Identifying a crystal with a specified density among crystals of space group Ama2

A search was undertaken among 8 crystals of space group Ama2 for a density of 16.023 g/cm³, within 0.100 g/cm³. Candidates are treated individually, with EAM in LAMMPS. The mean atomic mass of each candidate is already known and is listed in the following table.

```
candidate	mean atomic mass (u)
TaW	182.4
TaW3	183.1
WMo	139.9
W3Mo	161.9
TiW3	149.8
TaW2Mo	161.1
Ta2PtW	185.2
CoCuAg2	84.6
```

For crystals of space group Ama2, a higher mean atomic mass has mostly been accompanied by a higher density in earlier results. This relation is used to direct the search. The search started from TaW3, for which the calculated density is 17.828 g/cm³. As the value is too high, the search moved to a lower mean atomic mass, taking TaW2Mo (161.1 u). The outcome was 16.032 g/cm³. This crystal is therefore the one sought, and the search is concluded after two runs.